## Locating a crystal with a set surface energy among films with (11-20) faces

Calculations with r2SCAN in the unnamed plane-wave code are made for one candidate at a time to find which of 15 films with (11-20) faces has a surface energy of 2.31 J/m² to within 0.08 J/m².

Earlier calculations give the following values of mean nearest-neighbour distance for the candidates.

| candidate | crystal structure | film | mean nearest-neighbour distance (Å) |
|---|---|---|---|
| SiC2(11-20) | P3m1 | 8.8 Å | 1.66 |
| MgCdTe2(11-20) | P3m1 | 6.9 Å | 2.76 |
| HfSiC2(11-20) | R3m | 9.8 Å | 1.93 |
| ScTe(11-20) | NiAs type | 6.1 Å | 2.85 |
| GaInAs2(11-20) | R3m | 12.5 Å | 2.49 |
| BaAgP(11-20) | P6_3/mmc | 4.4 Å | 2.70 |
| NbVC2(11-20) | P-6m2 | 8.8 Å | 2.04 |
| AlInCu2O4(11-20) | P-3m1 | 4.7 Å | 1.85 |
| SrCuAs(11-20) | P6_3/mmc | 6.3 Å | 2.59 |
| InCdSbS(11-20) | R3m | 8.8 Å | 2.59 |
| NaBiS2(11-20) | R-3m | 4.1 Å | 2.57 |
| Mg2Hg2SeS3(11-20) | R3m | 10.5 Å | 2.46 |
| BaSrO2(11-20) | R-3m | 3.8 Å | 2.34 |
| NiTe(11-20) | NiAs type | 4.0 Å | 2.50 |
| CaSb2O6(11-20) | P-31m | 5.3 Å | 1.95 |

For films with (11-20) faces, earlier results link a larger mean nearest-neighbour distance to a mostly lower surface energy. The next candidate is chosen on that basis. GaInAs2(11-20) is calculated first and gives 0.58 J/m². Since the result is below target, SiC2(11-20) is chosen for its smaller mean nearest-neighbour distance of 1.66 Å. It gives 2.32 J/m². That matches the target of 2.31 J/m², so this crystal is the one sought. The search is complete after two runs.